Reaching a target surface energy in TiVSi4 (Amm2) by varying the thickness of a film with (010) faces

To find the thickness of a film with (010) faces at which TiVSi4 (Amm2) has a surface energy of 2.28 J/m², within 0.01 J/m², a series of PBEsol calculations was run in GPAW 26.7.0. Runs can be performed at 3.5, 5.2, 6.9 and 8.6 Å, and at no settings in between.

We start at 8.6 Å, where the calculation yields 1.98 J/m². The opening run sat at one end of the available settings, and the value it produced was too low. The remaining candidates all lie on one side, so 5.2 Å comes next. Its result is 2.12 J/m². The last step went in the right direction but not far enough, so the next run is at 3.5 Å, further on. It gives 2.28 J/m². The result lies within the tolerance, and the search is complete after three runs.

The runs discussed above are summarized below, listed in the sequence in which they were made.

| thickness (Å) | surface energy (J/m²) |
|---|---|
| 8.6 | 1.98 |
| 5.2 | 2.12 |
| 3.5 | 2.28 |